Our goal was a volume per atom of 13.063 Å³, within 0.100 Å³, for ZrC (rock salt). The question was which share of Zr replaced by Ti gave this, and we found out by calculation with PBE in VASP. We could only run calculations at 0, 33.3, 66.7 and 100 %, so we limited the search to these settings.

The first run, at 66.7 %, gave 11.199 Å³. The value was below the target, but a single run did not show the direction to move in. We tried 100 % next and got 10.178 Å³. A linear estimate from the last two runs put the target near 6 %. We used 0 %, the closest setting we could take, and obtained 13.065 Å³. This was close enough. The setting 0 % gave 13.065 Å³, and the search was finished after three runs.